Task: find the pressure at which Ba3Mg2Bi3 (P-4m2) has a change in volume per atom of -12.12 % (tolerance 0.70 %). Calculations are run with PBE in VASP. Runs are possible only at the following settings: 1.5, 3, 4.5 and 6 GPa.

A first run at 1.5 GPa gives -6.48 %. The first run was made at an end of the available range and gave a value that was too high, so only settings on one side remain. 4.5 GPa was run next and gave -16.52 %. A straight line through the last two runs reaches the target at about 3.2 GPa. The nearest available setting, 3 GPa, gives -11.84 %. This meets the target of -12.12 % within the tolerance. No further runs were made.